Target: a band gap of 2.19 eV for AlGaIn2N4 (P3m1), with a tolerance of 0.02 eV. We vary the strain along [0001] under uniaxial stress and calculate each case with PBE0@PBE in GPAW. The atoms sit where a prior PBEsol relaxation put them. The available runs are at -2.4, -1.2, 0, +1.2 and +2.4 % only.

At 0 % the result is 2.10 eV. This is below the target, and one run is not enough to know which way to move. At -1.2 % the result is 2.19 eV. That lands within the tolerance around the target 2.19 eV, and we stop.